The target is a band gap of 0.31 eV ± 0.02 eV for HfSnSe3S (P3m1). The required biaxial strain in the (0001) plane is found from LDA runs in PySCF 2.15.1. Structures were relaxed beforehand with r2SCAN+D3(BJ). The accessible settings are restricted to -1, 0, +1 and +2 %.

A first calculation at −1 % yields 0.17 eV. Since the first run used an end setting and fell short, the remaining candidates lie on one side only. The next run, at 0 %, gives 0.26 eV. Linear estimation puts the target at about +0.6 %. The nearest setting available is +1 %, giving 0.35 eV. The neighbouring settings 0 % and +1 % bracket the target of 0.31 eV, but neither result is within tolerance. The closest is +1 %, with 0.35 eV. Linear interpolation between the two reaches the target at about +0.6 %.